Objective: find the biaxial strain in the (11-20) plane at which the effective electron mass of LaCuO2 (R-3m) reaches 0.751 mₑ, within 0.006 mₑ. Method: HSE06 calculations in the unnamed plane-wave code. The set of permitted settings is -3, -1.5, 0, +1.5 and +3 %. Runs outside this set are not possible.

The search starts at 0 %, which gives 0.690 mₑ. Too low. To establish the direction, the next run is at -3 %, which gives 0.623 mₑ. Drawing a straight line through the last two points puts the target near +2.7 %. The run at +3 %, the closest available setting, gives 0.751 mₑ. The result meets the target of 0.751 mₑ within tolerance. The search ends after three runs.

The table below lists every run described above, in order of execution.

<table>
<tr><th>strain (%)</th><th>electron mass (mₑ)</th></tr>
<tr><td>0</td><td>0.690</td></tr>
<tr><td>-3</td><td>0.623</td></tr>
<tr><td>3</td><td>0.751</td></tr>
</table>